Matching a desired density of states near the Fermi level across crystals that contain titanium

To find a crystal among 13 crystals that contain titanium with a density of states near the Fermi level of 0.34 states/eV per atom (within 0.02 states/eV per atom), candidates were calculated one after another at the r2SCAN level using VASP. The following table collects the mean nearest-neighbour distances of the candidates, which are known from earlier calculations.

```
candidate	structure	mean nearest-neighbour distance (Å)
TiAu	P4/nmm	2.721
TiAl	CsCl type	2.746
Ti3Co3SiGe2	P-6	2.405
TiNbSi2Ge2	F222	2.579
TiAl2NiCu4	Pmmm	2.569
ZrTiTa2N4	Pmm2	2.184
TiSb	NiAs type	2.807
TiH	P4_2/mmc	1.865
HfTi4N5	R-3m	2.143
ZrTiTa2Si4	Pm	2.512
TiMo4	R-3m	2.669
TiAl5CoW	P4/mmm	2.635
HfTi3C4	Pmmm	2.156
```

In earlier results for crystals that contain titanium, crystals with a larger mean nearest-neighbour distance mostly had a higher density of states near the Fermi level as well, which guides the selection here. The first candidate is HfTi3C4, with a calculated density of states near the Fermi level of 0.25 states/eV per atom. As the result is too low, ZrTiTa2N4 was taken next because of its larger mean nearest-neighbour distance, 2.184 Å, and it gives 0.34 states/eV per atom. As this value agrees with 0.34 states/eV per atom within the tolerance, this is the crystal sought, and the search ends here.